Calculations with PBEsol in Quantum ESPRESSO were run to find the pressure that brings the lattice parameter c of ZrTaCu2 (P4mm) to 9.3734 Å, within 0.0050 Å. Calculations can only be run at 0, 2, 4 and 6 GPa.

The search begins at 0 GPa, which gives 9.4680 Å.

It is known that pressure usually shortens the lattice parameters. As the current value is too high, the next setting is 2 GPa, and it gives 9.4339 Å.

Drawing a straight line through the last two results puts the target near 5.5 GPa, so the next run is at 6 GPa. It gives 9.3753 Å.

This lies within the tolerance, and the search ends here.